## Identifying a crystal of suitable Debye temperature among crystals of space group Cm

The search covers 11 crystals of space group Cm and seeks a Debye temperature of 212 K, within 20 K. The Debye temperature of each candidate is calculated separately with MACE-MPA-0 in MACE. The table below lists each candidate together with its mean atomic mass, which is known beforehand.

| candidate | mean atomic mass (u) |
|---|---|
| Zn2Cd2HgTe5 | 119 |
| Al2GaIn3Sb4As2 | 92 |
| Al2GaInSe6 | 71 |
| Sc3AlO6 | 26 |
| Si2GeSnC | 52 |
| VSb3N5 | 54 |
| Zr2HfTi3N6 | 49 |
| Mg5SeS4 | 33 |
| AlGaIn4N6 | 53 |
| MgZnSe2 | 62 |
| GeSn3Pb4 | 157 |

Within crystals of space group Cm, earlier results link a higher mean atomic mass to a smaller value of Debye temperature in most cases. The candidates are chosen accordingly. First, AlGaIn4N6 is calculated, giving a Debye temperature of 439 K. Because the result is too high, Al2GaIn3Sb4As2 is calculated next. Its mean atomic mass of 92 u is higher, and it yields 227 K. The crystal therefore meets the requirement, and no further candidate is examined.